Finding the biaxial strain in the (001) plane that gives Ca2ZnO3 (Immm) a wanted band gap

For Ca2ZnO3 (Immm), the band gap is to be brought to 2.28 eV, within 0.02 eV, by choosing the biaxial strain in the (001) plane. Calculations with PBE in FLEUR MaX-R8.1 at different settings settle the question. Here the available settings are 0, +1.2, +2.4 and +3.6 %, and results exist for no others.

We begin at 0 % and obtain 2.65 eV. We started at one end of the available settings, and the value there is too high. Only the settings on the opposite side can help, so the next run uses +2.4 % and yields 2.44 eV.

The linear estimate from the last two runs is about +4.2 %, so the next run is at the nearest available setting, +3.6 %. It gives 2.29 eV. That is close enough to the target, and the search is complete after three runs.

The table below lists every run described above, in the order in which it was carried out.

| strain (%) | band gap (eV) |
|---|---|
| 0 | 2.65 |
| 2.4 | 2.44 |
| 3.6 | 2.29 |